The workflow calculates the mean nearest-neighbour distance of 13 crystals of space group P6_3/mmc that contain oxygen, one at a time. It stops when a result lies within 0.010 Å of 2.167 Å. The calculations use SevenNet-l3i5 in SevenNet 0.13.0.

The mean atomic mass of every candidate is already known and is listed below.

| candidate | mean atomic mass (u) |
|---|---|
| Zn2Al2O5 | 29 |
| YGaO3 | 41 |
| GeO2 | 35 |
| LiSmO2 | 47 |
| Mg2GaInO5 | 35 |
| AgBiO2 | 87 |
| GaInO3 | 47 |
| Zn2GaInO5 | 44 |
| SnO2 | 50 |
| SiO2 | 20 |
| GaInCu2O5 | 44 |
| AlAgO2 | 42 |
| CuScO2 | 35 |

Earlier results cover crystals of space group P6_3/mmc that contain oxygen. They show that a higher mean atomic mass mostly comes with a larger mean nearest-neighbour distance. The workflow uses this to pick candidates.

The search begins with GaInO3, which gives a mean nearest-neighbour distance of 2.016 Å. The value is too low. SnO2 is calculated next, because its mean atomic mass of 50 u is higher. The result is 1.936 Å. The result for SnO2 does not follow the rule of thumb. It lies further from the target. Other factors besides the mean atomic mass matter. Since the value is too low, the next crystal needs a higher mean atomic mass. AgBiO2 has a mean atomic mass of 87 u. Its calculated value is 2.170 Å. This crystal meets the tolerance. The search among candidates is complete.